Finding the biaxial strain in the (001) plane that gives FePt (P4/mmm) the wanted in-plane stress

The target is an in-plane stress of −2.2 GPa for FePt (P4/mmm), within 0.2 GPa, and the setting to be found is the biaxial strain in the (001) plane. All runs use MEAM in LAMMPS 22 Jul 2025. Calculations can be run only at the following settings: -1, -0.5, +0.5 and +1 %.

At +0.5 %, the first calculation gives 1.0 GPa. With the result too high, the choice of the next setting follows from the fact that more stretching needs more tensile stress. Running −0.5 % gives −1.1 GPa. The straight line through the last two points crosses the target at about −1.02 %. Running at −1 %, the closest available setting, gives −2.3 GPa. At −1 %, the result is −2.3 GPa, which meets the target. The search took three runs.